I looked for the biaxial strain in the (001) plane that brings the birefringence of AlAg2BS4 (I-4) to -0.089, within 0.002, using r2SCAN in the unnamed code. We can only run at -1.5, -0.75, 0, +0.75 and +1.5 %, which means the closest match among those is the best we can report.

The first run, at 0 %, gives -0.098. That falls short of the target. To find the direction, the second run is at +0.75 %, giving -0.108. The linear estimate from the last two runs is about -0.68 %. I used the nearest available setting, -0.75 %, and got -0.088. That's within the tolerance, so the search is done.

Here is the complete set of runs in the order they were made:

```
strain (%)  birefringence, extraordinary less ordinary index
0                                                     -0.098
0.75                                                  -0.108
-0.75                                                 -0.088
```